This section shows how to search a set of 15 crystals of space group P-4m2 for a band gap of 0.38 eV, within 0.08 eV. The band gap of each candidate is calculated in turn with PBEsol+D3(BJ) in GPAW. The crystal structures used here had previously been relaxed with PBE. Before we begin, we collect the known values of mean atomic mass for all candidates in a table.

```
candidate    mean atomic mass (u)
RbCd2Hg2As3                117.03
AlInP2                      50.94
InAuP2                      93.43
GaInP2                      61.62
Hg4Te3S                    152.15
Mg4Te3S                     64.01
GaInAs2                     83.60
GaAlAs2                     61.64
GaAlN2                      31.18
Cd4Te3S                    108.06
Hg2TeSe                    151.94
GaAlSb2                     85.06
Zn2TeSe                     84.33
ZnCdO2                      52.45
Na2Pb2I3Cl3                 94.74
```

To choose among the candidates, we can draw on earlier results for crystals of space group P-4m2. In these, crystals with a higher mean atomic mass mostly have a smaller band gap.

To begin with, we calculate GaAlN2 and find a band gap of 2.66 eV. Since the value is too high, the next candidate should have a higher mean atomic mass. We take RbCd2Hg2As3 (117.03 u) and find 0.00 eV. A linear estimate from the last two results suggests a mean atomic mass of roughly 104.77 u. Among those left, Cd4Te3S is the nearest, at 108.06 u. Its result is 0.40 eV. We have found a suitable crystal: Cd4Te3S, with 0.40 eV. This took three runs altogether.